## Finding a suitable effective hole mass among crystals that contain tellurium

One by one, 11 crystals that contain tellurium are calculated with GLLB-SC in GPAW, with the goal of finding an effective hole mass of 0.33 mₑ within 0.01 mₑ. Before these calculations, the crystal structures had been relaxed with r2SCAN. Earlier calculations provide the minimum direct gap for all of the candidates, summarised in the table that follows.

| candidate | minimum direct gap (eV) |
|---|---|
| MgZnCd2Te4 (Cm) | 2.000 |
| Mg3Cd3Te5Se (P3m1) | 1.509 |
| Zn2CdTe3 (C222_1) | 1.658 |
| Zn2CdHgTe4 (Cm) | 0.832 |
| Zn5SnTe6 (P3m1) | 1.538 |
| Be4TeSe3 (P-43m) | 3.411 |
| MgCdHgTe3 (P3m1) | 0.840 |
| PbTe (P6_3/mmc) | 2.021 |
| Ge2TeSe (Cm) | 1.076 |
| Cs2TeCl6 (Fm-3m) | 4.354 |
| Sc2TeS2 (Immm) | 2.394 |

For crystals that contain tellurium, earlier results indicate that the effective hole mass is mostly larger where the minimum direct gap is larger. This relation helps in choosing which candidate to try.

A first calculation on MgZnCd2Te4 yields 0.29 mₑ.

As the value is too low, the next candidate should have a larger minimum direct gap. For PbTe, with 2.021 eV, the calculation gives 0.25 mₑ.

The result for PbTe moved away from the target, against the rule of thumb, so the minimum direct gap is evidently not all that matters. The search continues. Since the value is too low, we move to a crystal with a larger minimum direct gap, namely Be4TeSe3 at 3.411 eV. Its result is 0.36 mₑ.

As the value is too high, the next candidate should have a smaller minimum direct gap. For Sc2TeS2, with 2.394 eV, the calculation gives 0.33 mₑ.

That crystal meets the target within the tolerance, so the search concludes here, having taken four runs.